Runs with PBEsol in ABINIT were made to find the pressure at which AlP (zinc blende) had a lattice parameter a of 5.4125 Å, within 0.0060 Å. Calculations could be carried out only at 0, 1.5, 3 and 6 GPa.

At 0 GPa, the first run gave 5.4689 Å.

The current value was too high, and pressure usually shortens the lattice parameters. Accordingly, 3 GPa was chosen as the next setting. Its run gave 5.4103 Å.

The result lay close enough to the target of 5.4125 Å, so the search stopped here.

By interpolation, 5.4125 Å exactly would lie at about 2.89 GPa.